Among 10 crystals that contain iron, a crystal with a net spin moment per atom of 1.69 μB, to within 0.06 μB, was sought. Candidates were calculated one after another with PBE, using VASP. The calculations used structures that had previously been relaxed with LDA. The following table records the density of states near the Fermi level of the candidates, taken from calculations made earlier.

| candidate | structure | DOS within 0.2 eV of the Fermi level (states/eV per atom) |
|---|---|---|
| FeNiPt2Si2 | R-3m | 0.519 |
| Mn2FeCoB4 | Pm | 0.518 |
| Ba2FeI6 | Fm-3m | 0.766 |
| MnFe3 | P4/mmm | 0.986 |
| FeCo2Ni | P4/mmm | 0.924 |
| Fe3NiPtRu | P3m1 | 1.155 |
| Mn2FeNi3 | Cmmm | 1.222 |
| Fe3NiPdPt | P3m1 | 0.567 |
| Sr2HfFeO6 | Fm-3m | 0.341 |
| YFe2CoH6 | Amm2 | 0.609 |

The choice of candidates was guided by earlier results for crystals that contain iron, in which the net spin moment per atom was mostly larger where the density of states near the Fermi level was higher.

The first candidate was FeNiPt2Si2, whose net spin moment per atom came out as 0.52 μB. To raise the result, a candidate with a higher density of states near the Fermi level was selected, namely MnFe3 (0.986 states/eV per atom). It gave 1.76 μB. A linear estimate based on the last two results gave a density of states near the Fermi level of about 0.960 states/eV per atom. The candidate FeCo2Ni, with 0.924 states/eV per atom, was closest and resulted in 1.53 μB. The search ended without a match. The results so far, together with the rule that guided the search, placed the density of states near the Fermi level of the wanted crystal between 0.924 states/eV per atom and 0.986 states/eV per atom, but none of the untried candidates had a density of states near the Fermi level in that range. The closest result was that of MnFe3, at 1.76 μB.